The study searches 11 films that contain magnesium for one with an ionisation energy of 5.125 eV, within 0.080 eV. We compute the ionisation energy for one candidate after another, using PBE in Quantum ESPRESSO.

Previous calculations supply the band gap for each candidate, listed here.

```
candidate	crystal structure	film	band gap (eV)
MgGeN2(100)	Pna2_1	11.1 Å	1.3
MgCd4Te5(100)	Imm2	9.3 Å	1.6
Mg2TeS(010)	Cm	8.7 Å	2.4
MgAl2N2(11-20)	R-3m	4.5 Å	0.3
MgH2(100)	rutile	6.8 Å	3.2
MgZnO2(11-20)	R-3m	9.1 Å	1.1
MgZnSe2(11-20)	R3m	8.3 Å	2.2
MgHf2O5(001)	Cmcm	5.2 Å	3.2
MgSiAs2(010)	Pna2_1	12.6 Å	1.4
Mg2SO(110)	P4/mmm	14.6 Å	3.1
MgHfN2(110)	I-42d	5.1 Å	1.1
```

The choice follows a trend in earlier results for films that contain magnesium: a larger band gap usually comes with a higher ionisation energy.

1. The first candidate is Mg2TeS(010), and its ionisation energy comes out as 5.663 eV.
2. The result exceeds the target. We therefore pick MgCd4Te5(100), whose band gap is smaller at 1.6 eV, and obtain 5.418 eV.
3. From a linear estimate, the target lies at a band gap of about 0.6 eV. Among the candidates left, MgAl2N2(11-20) is closest with 0.3 eV, giving 3.831 eV.
4. A linear estimate from the last two results suggests a band gap of about 1.4 eV. Among those left, MgSiAs2(010) is nearest, at 1.4 eV. Its result is 5.307 eV.
5. A linear estimate from the last two results suggests a band gap of about 1.3 eV. Among those left, MgGeN2(100) is closest with 1.3 eV. Its result is 4.827 eV.

The screening stops at this point. For the target of 5.125 eV, the results so far and the guiding rule call for a band gap between 1.3 eV and 1.4 eV. None of the candidates still untried lies in that interval. Of the crystals computed, MgSiAs2(010) comes closest, with 5.307 eV.